### Screening of point defects in crystals that contain mercury for a specified change in volume per atom

We require a crystal, from 10 point defects in crystals that contain mercury, whose change in volume per atom is -1.050 % (tolerance 0.090 %). Each candidate is calculated in turn with UPET at the PET-OMat-S level. For each candidate, the distance to the site's neighbours from previous calculations is tabulated below.

| candidate | crystal structure | defect | mean distance to neighbours (Å) |
|---|---|---|---|
| Cd2HgS3 | P3m1 | 12.5% In | 2.538 |
| Zn2Cd2HgS5 | R3m | Se-doped, cell of 30 atoms | 2.570 |
| HgS | P6_3mc | 5.56% Ga | 2.358 |
| Cu2HgGeS4 | I-42m | In-doped, +1.5% biaxial strain in the (001) plane, cell of 32 atoms | 2.555 |
| Cd5HgSe5S | R3 | Al-doped, cell of 24 atoms | 2.431 |
| Ca2CdHgS4 | P3m1 | 6.25% P | 2.641 |
| ZnCdHgS3 | P3m1 | Mn-doped, +2% biaxial strain in the (0001) plane, cell of 24 atoms | 2.486 |
| MgHgSe2 | R3m | Te-doped, cell of 28 atoms | 2.806 |
| ZnCd2HgSe4 | Cm | Ag-doped, cell of 32 atoms | 2.667 |
| CdHgS2 | P3m1 | Cl-doped, cell of 36 atoms | 2.917 |

Past results for point defects in crystals that contain mercury suggest that a larger distance to the site's neighbours mostly means a larger change in volume per atom, and this is used to guide the search.

In-doped Cu2HgGeS4 was calculated first and gives 0.387 %. Since the value is too high, the search moves to a smaller distance to the site's neighbours and takes HgS with 5.56% Ga (2.358 Å), which yields -1.015 %. That identifies the crystal sought. The search is complete after two runs.